I searched 11 crystals that contain copper for a longitudinal speed of sound of 7.1 km/s within 0.1 km/s. The longitudinal speed of sound of each candidate was computed individually with SevenNet-0 in SevenNet 0.13.0. The search draws on the known mean atomic mass of each candidate, given in this table.

```
candidate         structure  mean atomic mass (u)
AlCuO2                 R-3m                    31
Cu2AgPt                C2/m                   108
BaCuF3     cubic perovskite                    52
Cu3Ir                  R-3m                    96
CoCu2S4                Imma                    45
CuSe            zinc blende                    71
Co3NiCu                 R3m                    60
CuBiTe2                R-3m                   132
Al5CuAg               P-6m2                    44
Al4CuIr                I422                    61
HfCu2Si2             I4/mmm                    72
```

For crystals that contain copper, earlier results indicate that the longitudinal speed of sound is mostly lower where the mean atomic mass is higher. I chose the candidates accordingly. I began with CoCu2S4, which gave 5.3 km/s. With the result too low, a lower mean atomic mass was called for, and AlCuO2 (31 u) came next, giving 7.2 km/s. Its value matches the target of 7.1 km/s within the tolerance, so this is the crystal I was looking for.